We search 9 crystals that contain rubidium for one with a longitudinal speed of sound of 3.12 km/s to within 0.04 km/s. Candidates are calculated one after another using PET-MAD-S 1.6 in UPET 0.3.1.

As a guide, the known values of the mean atomic mass are listed below for each candidate.

| candidate | mean atomic mass (u) |
|---|---|
| CsRbGe2Cl6 (Pm) | 58 |
| Rb2Pd3Te4 (Fddd) | 111 |
| RbKAs2F12 (P-1) | 31 |
| Cs3RbF4 (Pm-3m) | 70 |
| Rb2K2Se3S3 (Cm) | 58 |
| RbHgCl3 (cubic perovskite) | 78 |
| Rb2PtCl6 (Fm-3m) | 64 |
| CsRbPtI6 (F-43m) | 131 |
| CsRb3Ba4I12 (Pm) | 123 |

Earlier results for crystals that contain rubidium show that those with a higher mean atomic mass mostly have a lower longitudinal speed of sound. This tendency guides the choice among the candidates.

1. The first candidate is CsRbPtI6, with a longitudinal speed of sound of 1.86 km/s.
2. Since the result is too low, the next candidate should have a lower mean atomic mass. We choose CsRbGe2Cl6, with 58 u, and obtain 2.39 km/s.
3. The result lies below the target. Moving to a lower mean atomic mass, we calculate RbKAs2F12 (mean atomic mass 31 u) and find 3.11 km/s.

This value agrees with the target of 3.12 km/s within the tolerance, so this crystal is the one looked for.